Which of these 11 crystals that contain aluminium has a band gap of 1.849 eV? We accept anything within 0.100 eV and check candidates one by one with HSE06 calculations in VASP 6.6.1. The crystal structures were relaxed beforehand with rev-vdW-DF2, and these calculations start from those structures. The table below gives the mean atomic mass of each candidate, which we know in advance.

| candidate | structure | mean atomic mass (u) |
|---|---|---|
| AlSiTe | R-3m | 60.9 |
| AlBCO | P3m1 | 16.5 |
| Al2TlPC | P4mm | 60.3 |
| Al3B5As8 | Pmm2 | 45.9 |
| AlSiSe | R-3m | 44.7 |
| AlBP2 | P-62m | 24.9 |
| AlBN2 | C2/m | 16.5 |
| AlFeBi2O6 | Pmm2 | 59.7 |
| AlBN2 | P-62m | 16.5 |
| AlBN2 | Pmma | 16.5 |
| AlSiS | R-3m | 29.0 |

Among crystals that contain aluminium, earlier results show that a higher mean atomic mass mostly comes with a smaller band gap. This guides which candidate we try next. The first candidate is Al3B5As8, which gives 1.092 eV. This is below the target. The next crystal is AlSiSe, whose mean atomic mass of 44.7 u is lower. It gives 1.793 eV. This is the crystal we were looking for, so the search ends here.